We want to find the share of P replaced by As at which GeP (single layer) has a lattice parameter a of 3.70 Å, within 0.01 Å. The runs are done with MACE-MPA-0+D3(BJ), using MACE 0.3.16. It is worth stating the constraint explicitly: the only settings available for runs are 0, 33.3, 50, 83.3 and 100 %.

Starting at 83.3 %, we find 3.79 Å.
That is too high, and from one run we cannot tell which way to go. So we try 33.3 % as well, which gives 3.70 Å.
That lies within the tolerance of the target, so the search ends here.